The question addressed was which of 11 films that contain aluminium would have an electron affinity of 4.57 eV with a tolerance of 0.10 eV. Calculations with HSE06 in VASP were performed on one candidate at a time. These calculations were performed on structures relaxed in advance with PBE.

The following table records the band gap of the candidates, taken from calculations made earlier.

```
candidate,crystal structure,film,band gap (eV)
Al3As2P(11-20),P3m1,8.0 Å,1.915
Al3Sb2P(100),I-4m2,8.5 Å,1.335
Al2O3(0001),R-3c,6.6 Å,6.532
Al2CO(010),Ima2,7.8 Å,1.498
Al2PN(11-20),P3m1,15.7 Å,1.324
AlPO4(001),P2_1,9.0 Å,5.451
HfAl2PbO6(11-20),P-3m1,5.2 Å,3.115
CaLaAlO4(100),I4mm,7.5 Å,4.281
AlN(11-20),wurtzite,11.0 Å,4.176
Al2GaSb3(11-20),P3m1,6.6 Å,0.606
AlInCu2O4(010),C2/m,7.7 Å,1.288
```

Earlier results for films that contain aluminium showed that those with a larger band gap mostly had a smaller electron affinity, and this guided the choice of candidates. The first calculation, for AlPO4(001), yielded 3.63 eV. As the value fell short of the target, the next candidate was AlN(11-20), whose band gap was smaller at 4.176 eV. The result was 2.46 eV. The value for AlN(11-20) departed from the target rather than approaching it, indicating that factors other than the band gap were involved. To raise the result, a candidate with a smaller band gap was selected, namely Al2GaSb3(11-20) (0.606 eV). It gave 4.62 eV. With this result the search was complete, as the crystal met the target.